The question in this section is which of 8 crystals of space group P-62m that contain tellurium has a maximum zone-centre phonon frequency without LO shift of 134 cm⁻¹, to within 6 cm⁻¹. The maximum zone-centre phonon frequency without LO shift was calculated one candidate at a time with PET-OMAD-S in UPET 0.3.1. Below is a table of the candidates with their mean atomic mass, which is already known.

```
candidate   mean atomic mass (u)
Ti3P2Te3                      74
In3CuTe2S3                    84
Na2Nb3TeS6                    54
Li5AgTe3                      58
Nb3Au2TeS6                    83
Al3CuTe2S3                    55
Lu3CuTe2S3                   104
La8Te                        138
```

Previous results indicate that, for crystals of space group P-62m that contain tellurium, those with a higher mean atomic mass tend to have a lower maximum zone-centre phonon frequency without LO shift. I used this to select the candidates. The calculation for Na2Nb3TeS6, the first candidate, gives 420 cm⁻¹. The value is above the target, so the next candidate has a higher mean atomic mass. This is Lu3CuTe2S3 (104 u), which gives 376 cm⁻¹. Since the result is too high, I moved to La8Te, whose mean atomic mass is higher at 138 u, and this gives 134 cm⁻¹. This is within the tolerance, so this crystal is the one that was being looked for.